Using PBE in Quantum ESPRESSO 7.5, we calculate the maximum zone-centre phonon frequency without LO shift of AlCuRu (half-Heusler) at several values of the biaxial strain in the (111) plane until it reaches 271.60 cm⁻¹, within 0.80 cm⁻¹. Calculations are available only at -3, -1.5, 0, +1.5 and +3 %, so the answer has to be chosen from among these settings.

We begin at +1.5 % and obtain 274.35 cm⁻¹. This is too high, and with a single run it is not clear which way to go, so a second run is made at +3 %. It gives 271.32 cm⁻¹.

This is within the tolerance, so the search ends here after two runs. Interpolating between the runs, we estimate that a value of exactly 271.60 cm⁻¹ would lie at about +2.86 %.